Calculations with LDA in VASP search 9 crystals of space group P2/m for an effective hole mass of 0.81 mₑ, within 0.06 mₑ. One candidate is calculated at a time. The following table shows the band gap for each candidate, taken from earlier calculations.

| candidate | band gap (eV) |
|---|---|
| AlInCu2O4 | 1.3 |
| AlCdS2Cl | 1.2 |
| HfTi3O8 | 2.0 |
| PtSnS4 | 0.5 |
| Mg4ZnCdO6 | 2.6 |
| ZrHf3O8 | 3.7 |
| InCdS2Cl | 0.6 |
| YScAl2N4 | 0.5 |
| FeRuS4 | 0.7 |

Earlier results for crystals of space group P2/m suggest a rule. A larger band gap mostly comes with a larger effective hole mass. Candidates were chosen with this in mind.

First, ZrHf3O8 is tried. It gives an effective hole mass of 1.91 mₑ.

This lies above the target. A smaller band gap is needed. AlInCu2O4 has 1.3 eV and gives 1.09 mₑ.

The result is too high. The next crystal, FeRuS4, has a smaller band gap of 0.7 eV. It yields 0.83 mₑ.

The crystal meets the condition. The search took three runs.